Target: ionisation energy of MoSeS (Pnma) at 5.68 eV ± 0.02 eV. Variable: number of layers. Method HSE06@PBE, program GPAW. Relaxation was done separately, with r2SCAN+D3(BJ). Runs are available only at 1, 2, 3 and 4 layers.

Start at 4 layers. Result: 5.26 eV. Result of the first run is below the target. That run already sat at the limit of the range, so the search can only move one way. 3 layers gives 5.29 eV. Right direction, not far enough. Next at 1 layer: 5.67 eV. That meets the tolerance. No further runs needed.